Setting the lattice parameter a of MgZnCd2S4 (Pm): a search over share of S replaced by Cl

Search over share of S replaced by Cl for MgZnCd2S4 (Pm). Goal: lattice parameter a 6.6159 Å ± 0.0300 Å. Each run uses PBEsol in the unnamed code. The available settings are limited to 0, 6.25, 12.5 and 25 %.

First run, at 25 %: 7.1738 Å. Run one sat at the edge of the available settings and came out too high. With one side left to search, 12.5 % is next. Result: 6.7110 Å. Right direction, too short a step. The next run, at 6.25 %, gives 6.6316 Å. The run at 6.25 % meets the target of 6.6159 Å with 6.6316 Å, after three runs.

The table gives every run in chronological order.

```
share replaced (%)   a (Å)
25                  7.1738
12.5                6.7110
6.25                6.6316
```